**Finding a target electron affinity among sheets that contain chlorine**

We search 12 sheets that contain chlorine for one whose electron affinity equals 4.333 eV within 0.060 eV. Each candidate in turn gets a calculation with HSE06@PBE in GPAW 26.7.0. We use crystal structures that PBE+D3(BJ) relaxed beforehand.

For each candidate, the band gap is already known from earlier calculations:

```json
[
  {"candidate": "YCl3", "form": "single layer", "band gap (eV)": 6.6},
  {"candidate": "ZnCdCl4", "form": "single layer", "band gap (eV)": 5.4},
  {"candidate": "NbS2Cl2", "form": "2 layers", "band gap (eV)": 2.4},
  {"candidate": "NaNbCl6", "form": "2 layers", "band gap (eV)": 3.9},
  {"candidate": "MgCdCl4", "form": "single layer", "band gap (eV)": 5.6},
  {"candidate": "LiBiCl4", "form": "3 layers", "band gap (eV)": 3.8},
  {"candidate": "LuYCl6", "form": "2 layers", "band gap (eV)": 6.5},
  {"candidate": "GaTeCl", "form": "2 layers", "band gap (eV)": 2.9},
  {"candidate": "CaCdCl4", "form": "single layer", "band gap (eV)": 5.5},
  {"candidate": "ZnCl2", "form": "5 layers", "band gap (eV)": 5.3},
  {"candidate": "MgCl2", "form": "single layer", "band gap (eV)": 7.4},
  {"candidate": "Cd3HgBr3Cl5", "form": "single layer", "band gap (eV)": 3.9}
]
```

Among sheets that contain chlorine, a larger band gap mostly goes with a smaller electron affinity, as earlier results show. The search uses this to choose its candidates.

The search starts with LuYCl6, whose electron affinity comes out as 2.757 eV.

The result lies below the target. We therefore turn to LiBiCl4, whose band gap of 3.8 eV is smaller, and obtain 4.331 eV.

That matches the target of 4.333 eV, and the search stops after two runs.